### Share of Ga replaced by Al required for a target density of GaInN2 (P3m1)

Calculations with PET-OMat-S in UPET determine the share of Ga replaced by Al at which the density of GaInN2 (P3m1) comes to 6.034 g/cm³, within 0.050 g/cm³. Runs can be performed at 0, 33.3, 66.7 and 100 % and at no other setting.

A first run at 0 % yields 6.346 g/cm³. With the first run at an extreme setting giving too high a value, the search can continue on one side only. It continues with 66.7 %, which gives 5.675 g/cm³.

The last two runs, joined by a straight line, reach the target at about 31 %. The run at 33.3 %, the nearest setting, yields 6.015 g/cm³. The target 6.034 g/cm³ is met within the tolerance, which ends the search after three runs.